A crystal with a chosen bulk modulus among crystals of space group P-3m1

The task is to find which of 12 crystals of space group P-3m1 has a bulk modulus of 159 GPa, within 10 GPa. The bulk modulus is calculated for one candidate at a time, with PBE in the unnamed code. Each candidate already has a calculated mean nearest-neighbour distance. The values are as follows.

```
candidate   mean nearest-neighbour distance (Å)
PdPtSn2                                    2.77
ZrTaN2                                     2.25
ScAlCu2O4                                  1.90
Ba3ZrNb2O9                                 2.23
Ag3Br2Cl                                   2.87
TaNbC                                      2.20
InAuSn2                                    2.92
AuPtSn2                                    2.79
K3IBr2                                     3.41
YIn2N3                                     2.39
Cs2CoNiCl6                                 2.68
WMo3N4                                     2.17
```

Earlier results for crystals of space group P-3m1 show a trend. Those with a larger mean nearest-neighbour distance mostly have a lower bulk modulus. This guides the choice. The rule applies only to crystals of space group P-3m1.

The first candidate is AuPtSn2. Its bulk modulus comes out at 94 GPa. Too low. The next pick is YIn2N3, whose mean nearest-neighbour distance is smaller, at 2.39 Å. The result is 156 GPa. This is the crystal sought. The search is complete.